**Search for the share of Cl replaced by Br that gives SrCaCl4 (R-3m) the wanted volume per atom**

Here the question is at what share of Cl replaced by Br the volume per atom of SrCaCl4 (R-3m) comes to 26.744 Å³ within 0.300 Å³, and it is answered by rev-vdW-DF2 calculations run in CP2K. Runs are restricted to 0, 25, 50, 75 and 100 %.

A value of 28.205 Å³ is obtained in the first run, at 25 %. A second run at 50 % is needed, since the first value lies above the target and says nothing about the direction. It returns 29.467 Å³.

That step led away from the target. On the other side, at 0 %, the value is 26.843 Å³. The result meets the target of 26.744 Å³ within the tolerance, which ends the search.